At what biaxial strain in the (001) plane does WMoO6 (P4cc) attain a minimum direct gap of 0.841 eV, to within 0.009 eV? Calculations with PBEsol in VASP 6.6.1 are used to answer this. Calculations are available only at the following settings: -2.25, -1.5, -0.75 and 0 %.

At 0 %, the initial calculation yields 0.778 eV. The first run used the extreme setting, and the value it gave is too low. Only settings on one side of the range remain, so -0.75 % is tried next. It gives 0.844 eV. This is within the tolerance around the target, and no further runs are needed. The search required two runs in total.